Runs with WC in GPAW are used to find the biaxial strain in the (001) plane at which SiO2 (Ima2) reaches a minimum direct gap of 5.776 eV. A deviation of up to 0.010 eV is accepted. All structures come from an earlier relaxation with PBEsol. Runs are possible only at -1.6, -0.8, 0, +0.8 and +1.6 %.

A run at 0 % comes first. It gives 6.047 eV.

Too high so far. To find the direction, we try +1.6 %. The result is 5.780 eV. This result meets the target. The search stops after two runs.